## SrWO4 (I4_1/a): adjusting pressure to obtain a required change in volume per atom

The aim is to find the pressure at which SrWO4 (I4_1/a) attains a change in volume per atom of -3.067 % (tolerance 0.400 %). Calculations with rev-vdW-DF2 in CP2K are used to answer this. Results can be obtained at 2.5, 5, 7.5 and 10 GPa. Intermediate or additional settings are not available.

The search begins at 7.5 GPa, which gives -8.281 %. A second run is needed to find the direction, the first value being too low. It is made at 5 GPa and gives -6.040 %. The straight line through the previous two results meets the target at about 1.7 GPa. Taking the nearest available setting, 2.5 GPa, the value obtained is -3.333 %. With this result inside the tolerance, the search stops.